The aim was to find the biaxial strain in the (010) plane for which WO3 (Cmcm) has a density of 6.716 g/cm³, to a tolerance of 0.009 g/cm³. Calculations were carried out with PET-OMAD-S in UPET. Runs are available at 0, +0.8, +1.6 and +2.4 % and at no other settings.

The first calculation, at 0 %, gave 6.896 g/cm³. The next setting, +0.8 %, was selected on physical grounds: the value so far was too high, and stretching a crystal usually lowers its density. This run gave 6.839 g/cm³. The last two results, joined by a straight line, point to about +2.53 %. A calculation at the nearest available setting, +2.4 %, gave 6.722 g/cm³. With this value inside the tolerance, the search was concluded.